The goal is the biaxial strain in the (001) plane that brings the volume per atom of TaNbIr2 (P4/mmm) to 15.62 Å³, within 0.03 Å³. We calculate with r2SCAN in VASP. Runs exist only at the following settings: -1.6, -0.8, 0, +0.8 and +1.6 %.

We start at 0 % and obtain 15.88 Å³.

Because the value is too high and stretching a crystal usually gives it more volume, the search chooses -1.6 % next. That run returns 15.60 Å³. That matches the target of 15.62 Å³ within the tolerance, and the search ends after two runs.